**Share of Te replaced by Se as a control parameter for the density of Te (P3_121)**

The question addressed here is the share of Te replaced by Se needed for the density of Te (P3_121) to reach 6.1 g/cm³ within 0.1 g/cm³. It is answered by PBE+D3(BJ) calculations run in VASP 6.6.1. Calculations are available only at 0, 33.3, 50, 91.7 and 100 %.

A first calculation at 33.3 % yields 6.3 g/cm³. A value above the target after one run leaves the direction open, so the next run is placed at 91.7 %. The result is 5.5 g/cm³. A straight line through the last two runs reaches the target at about 47.9 %. The nearest available setting is 50 %, which gives 6.1 g/cm³. The result is close enough to 6.1 g/cm³ to lie within the tolerance, so the search stops here.

The table that follows gives each run from the preceding description in chronological order.

| share replaced (%) | density (g/cm³) |
|---|---|
| 33.3 | 6.3 |
| 91.7 | 5.5 |
| 50 | 6.1 |